The aim is to find, among 12 point defects in crystals that contain chromium, one whose substitution energy comes to 1.1 eV, within 0.1 eV. I ran SevenNet-l3i5 in SevenNet for one candidate at a time. The table below lists the distance to the site's neighbours of each candidate, taken from earlier calculations.

| candidate | crystal structure | defect | mean distance to neighbours (Å) |
|---|---|---|---|
| CrCuS2 | R3m | Ni-doped, cell of 28 atoms | 2.253 |
| CrMo3N4 | P-3m1 | Al-doped, cell of 32 atoms | 2.076 |
| CrMoC2 | P6_3/mmc | V-doped, cell of 32 atoms | 2.143 |
| Cr4AlGaC2 | P-6m2 | Cd-doped, cell of 32 atoms | 2.811 |
| Cr2CuSe4 | spinel | In-doped, cell of 28 atoms | 2.600 |
| CrNiAs | P-62m | Zn-doped, cell of 27 atoms | 2.459 |
| CrSi2 | I4/mmm | V-doped, cell of 27 atoms | 2.523 |
| Cr2WMoN4 | P3m1 | Ti-doped, cell of 32 atoms | 2.207 |
| TiCr2 | cubic Laves | Mn-doped, cell of 24 atoms | 2.867 |
| CrIr3 | Cu3Au type | Mo-doped, cell of 32 atoms | 2.744 |
| Cr4AlCuS8 | F-43m | Cd-doped, cell of 28 atoms | 2.624 |
| TiCrC2 | R-3m | P-doped, cell of 28 atoms | 2.248 |

Among point defects in crystals that contain chromium, the earlier calculations mostly pair a larger distance to the site's neighbours with a higher substitution energy. I applied this rule only to point defects in crystals that contain chromium when choosing the next candidate.

1. I started with Ni-doped CrCuS2, whose substitution energy came out as 0.2 eV.
2. That is too low, so I moved to a crystal with a larger distance to the site's neighbours: Zn-doped CrNiAs, at 2.459 Å. It gave 1.1 eV.

This crystal is the one I was looking for, so the search ends here.